For Al3Ga2InAs6 (Cm), the volume per atom depends on the share of As replaced by P. The aim is to find the setting that gives 22.877 Å³ within a tolerance of 0.020 Å³, and GFN1-xTB calculations in tblite are used for this. It is assumed that runs are possible at 0, 16.7, 66.7 and 83.3 % and at no other settings.

The search is begun at 16.7 %, where 22.823 Å³ is found.

As the result lies too low and one run gives no direction, a second calculation is carried out at 66.7 %. It yields 22.523 Å³.

The linear estimate from the last two runs is about 8 %. Since 0 % is the nearest available setting, it is chosen, and it gives 22.889 Å³.

The result agrees with the target within the tolerance, so the search is stopped after three runs.